Search over strain along [111] under uniaxial stress for a chosen Drude plasma energy of AlNi (CsCl type)

I want to know at which strain along [111] under uniaxial stress the Drude plasma energy of AlNi (CsCl type) reaches 7.35 eV, within 0.01 eV. I answer this with PBEsol calculations in VASP. The available runs cover -1.5, 0, +1.5 and +3 % and nothing in between.

I start at 0 % and get 7.27 eV. Since the result is too low and one point gives no direction, I add a run at +1.5 %. It gives 7.18 eV. A straight line through the last two runs reaches the target at about -1.3 %. The nearest setting available is -1.5 %, which gives 7.35 eV. That is within the tolerance, so I ended the search here after three runs.